### Finding the biaxial strain in the (001) plane that gives Sn (diamond) a target volume per atom

The goal is the biaxial strain in the (001) plane that brings the volume per atom of Sn (diamond) to 34.48 Å³, within 0.03 Å³. We calculate with PET-OMAD-S in UPET. For this question, the data set offers runs at -1, -0.5, 0, +0.5 and +1 % and nowhere else.

The first run, at −0.5 %, gives 34.63 Å³. So far the result is too high. Because stretching a crystal usually gives it more volume, the next run uses −1 % and obtains 34.47 Å³. The target, 34.48 Å³, is reached within the tolerance, and the search stops.